**Target Fermi velocity among crystals that contain tellurium**

This page records a search among 8 crystals that contain tellurium for a Fermi velocity of 4.802 ×10⁵ m/s, within 0.100 ×10⁵ m/s. Each candidate is calculated in turn with PBE in CP2K. All structures had been relaxed beforehand, with PBEsol. Known values of mean atomic mass for all candidates are given in the following table.

```
candidate          mean atomic mass (u)
RhTe (NiAs type)                    115
AgSbTe2 (R-3m)                      121
ScTe (wurtzite)                      86
CrCdTeS (P3m1)                       81
RhTe2 (CdI2 type)                   119
NiTe (NiAs type)                     93
CrCoTe2 (P-3m1)                      92
MnCrTeS (P3m1)                       67
```

For crystals that contain tellurium, earlier results indicate that the Fermi velocity is mostly higher when the mean atomic mass is higher. This trend was applied when selecting candidates. The search is started with CrCoTe2. Its Fermi velocity is found to be 4.115 ×10⁵ m/s. Since the value is too low, a higher mean atomic mass is looked for. NiTe (93 u) is chosen and gives 4.799 ×10⁵ m/s. With this, the sought crystal is found, and no further candidates were calculated.